**Tuning the transverse strain of MgScNO (P4/mmm) through the strain along [001] under uniaxial stress**

We want the transverse strain of MgScNO (P4/mmm) to equal 0.59 %, within 0.05 %. The setting we vary is the strain along [001] under uniaxial stress. Each run is a PBEsol calculation in Quantum ESPRESSO 7.5. Only the following settings can be chosen for a run: -2.4, -1.2, +1.2 and +2.4 %.

We begin at +2.4 %. The first run gives -0.51 %. The current value is too low. Here the physics helps, since a crystal that is stretched in one direction usually shrinks across it. The next setting is therefore -1.2 %. It gives 0.28 %.

The last two runs define a straight line. That line hits the target near -2.6 %. We run at -2.4 %, the nearest setting, and obtain 0.58 %. The result is close enough to the target of 0.59 %. We can stop the search now.

Every run we made so far appears in the table below. The runs are listed from first to last.

| strain (%) | transverse strain (%) |
|---|---|
| 2.4 | -0.51 |
| -1.2 | 0.28 |
| -2.4 | 0.58 |